Among 11 crystals of four elements, one is to be found whose Young's modulus equals 137 GPa within a tolerance of 7 GPa. The candidates are calculated one after another, with PET-OMAD-S in UPET 0.3.1. The table below lists the volume per atom of the candidates, taken from earlier calculations.

| candidate | volume per atom (Å³) |
|---|---|
| SrCuAgGe2 (I-4m2) | 19.5 |
| LaNi2B2C (I4/mmm) | 11.4 |
| Lu2VAsO8 (I-4m2) | 13.0 |
| Li2CdSiTe4 (I-4) | 30.2 |
| ZrHf3Ti2N6 (Pm) | 10.8 |
| AlB4Sb2As3 (Imm2) | 16.9 |
| Pb6Te2Se3S (Pm) | 29.6 |
| ZrTiMoN3 (I4mm) | 10.4 |
| MgHgPtSi (P6_3mc) | 17.5 |
| MgZn3Hg2S6 (Cm) | 21.6 |
| Al2InSbP2 (P3m1) | 24.4 |

The selection is guided by earlier results for crystals of four elements, in which a larger volume per atom mostly accompanies a lower Young's modulus.

For Pb6Te2Se3S, taken first, the Young's modulus comes out as 59 GPa. Since the result falls short of the target, the next candidate should have a smaller volume per atom. Al2InSbP2 is chosen (24.4 Å³), and 71 GPa is obtained. As the result is too low, SrCuAgGe2 is taken next, its volume per atom of 19.5 Å³ being smaller. The calculation gives 97 GPa. A straight-line estimate gives a volume per atom of approximately 12.0 Å³ for the target. Of the candidates left, LaNi2B2C lies nearest, at 11.4 Å³, and a value of 141 GPa is found. This result is within the tolerance of the target, so the search among the crystals is complete.